Using MS2 in GPAW 26.7.0, we look for the biaxial strain in the (001) plane that brings the band gap of Si3Ge5 (Cm) to 0.56 eV, allowing a tolerance of 0.01 eV. The structures used here had previously been relaxed with r2SCAN. It should be kept in mind that the calculations were restricted to 0, +0.5, +1 and +1.5 %.

At +0.5 %, the initial run returns 0.54 eV. This is too low, and a single run does not show which way to go, so a second run is made at 0 %. It gives 0.56 eV. With the result now inside the tolerance, the search ends. It required two runs in all.